From a set of 13 manganese-doped crystals that contain titanium, a crystal with a substitution energy of 0.51 eV, within 0.10 eV, is to be found by successive PET-OMat-S calculations with UPET 0.3.1.

The distance to the site's neighbours of each candidate, as known from earlier calculations, is listed in the following table.

| candidate | crystal structure | defect | mean distance to neighbours (Å) |
|---|---|---|---|
| Ti3Al5Co4 | Pm | Mn-doped, cell of 24 atoms | 2.647 |
| Ti2NbMoSi4 | Pmm2 | Mn-doped, cell of 32 atoms | 2.642 |
| HfTi2CN2 | Imm2 | Mn-doped, cell of 30 atoms | 2.225 |
| Ti4Nb3Al9 | P4/mmm | Mn-doped, cell of 32 atoms | 2.804 |
| TiVSi4 | Amm2 | Mn-doped, cell of 36 atoms | 2.571 |
| Li4TiNb3 | R-3m | Mn-doped, −1% biaxial strain in the (111) plane, cell of 32 atoms | 2.630 |
| Ti2Ni | antifluorite | Mn-doped, cell of 24 atoms | 2.475 |
| TiSiN2 | R-3m | Mn-doped, cell of 28 atoms | 2.256 |
| Ti3TaSi8 | C222 | Mn-doped, cell of 24 atoms | 2.620 |
| Ti | fcc | Mn-doped, cell of 27 atoms | 2.877 |
| TiCo3 | Cu3Au type | Mn-doped, cell of 32 atoms | 2.462 |
| Ti3V2Si3 | P6_3/mcm | Mn-doped, cell of 32 atoms | 2.500 |
| Hf2TiC3 | P-3m1 | Mn-doped, cell of 24 atoms | 2.190 |

Among manganese-doped crystals that contain titanium, a lower substitution energy has mostly been found together with a larger distance to the site's neighbours in earlier work. The selection is guided accordingly. The search begins with Mn-doped TiCo3, for which a substitution energy of 1.17 eV is calculated. Since this result is too high, a crystal with a larger distance to the site's neighbours is selected next: Mn-doped Ti3TaSi8, with 2.620 Å, which gives 1.02 eV. A larger distance to the site's neighbours is sought next because the value is too high, and Mn-doped Ti3Al5Co4, with a distance to the site's neighbours of 2.647 Å, gives 0.93 eV. The value exceeds the target, so a candidate with a larger distance to the site's neighbours is chosen. For Mn-doped Ti4Nb3Al9 (2.804 Å), 0.69 eV is obtained. The result lies above the target, and the next candidate is therefore Mn-doped Ti, whose distance to the site's neighbours is larger at 2.877 Å. A value of 0.47 eV is obtained. This result is within the tolerance, so this crystal was identified as the one sought.